## Matching a target effective electron mass among crystals that contain aluminium

Candidates from a set of 10 crystals that contain aluminium are calculated one at a time with revPBE in SIESTA 5.4.2, until one shows an effective electron mass of 0.33 mₑ within 0.01 mₑ. Earlier calculations provide the band gap for every candidate, as the following table shows.

```
candidate   structure  band gap (eV)
AlGa2AsP2        Imm2            1.4
Al3Sb2As         Imm2            1.1
AlGaIn4N6          Cm            0.3
Al3As2P          P3m1            1.5
Al6GaP7           R3m            1.6
Al2SbAs         P-4m2            0.8
AlGaIn2O6          R3            1.7
LaYAl2O6          R32            4.5
AlGa5As6           Cm            0.3
ScAlGaInO6         Cm            2.6
```

Among crystals that contain aluminium, a larger band gap mostly goes with a larger effective electron mass in earlier results. We use this trend to choose the next candidate.

For LaYAl2O6, the first candidate, we obtain an effective electron mass of 1.31 mₑ.

This is too high, so we turn to a crystal with a smaller band gap: AlGa2AsP2, with 1.4 eV, gives 0.10 mₑ.

The straight line through the last two results meets the target at a band gap of about 2.0 eV, so AlGaIn2O6, with 1.7 eV, comes next. It gives 0.20 mₑ.

Being below the target, this points to a crystal with a larger band gap, and ScAlGaInO6, at 2.6 eV, yields 0.33 mₑ.

This crystal is the one sought, and the search ends.